# Mean nearest-neighbour distance of SiSe2 (Ibam) as a function of strain along [001] under uniaxial stress

Calculations with PBE+D3(BJ) in VASP were used to find the strain along [001] under uniaxial stress that brings the mean nearest-neighbour distance of SiSe2 (Ibam) to 2.293 Å within 0.001 Å. The computed settings are restricted to -3.6, -2.4, -1.2 and 0 %.

The initial calculation at 0 % yields 2.297 Å.

It is known that stretching a crystal usually moves its atoms apart. As the value so far is too high, the next run used −2.4 % and yielded 2.290 Å.

Drawing a straight line through the last two points places the target at about −1.4 %. The run at −1.2 %, the nearest available setting, gives 2.293 Å.

This value lies within the tolerance of the target, and the search stops here.

The following table lists all runs in chronological order.

| strain (%) | mean nearest-neighbour distance (Å) |
|---|---|
| 0 | 2.297 |
| −2.4 | 2.290 |
| −1.2 | 2.293 |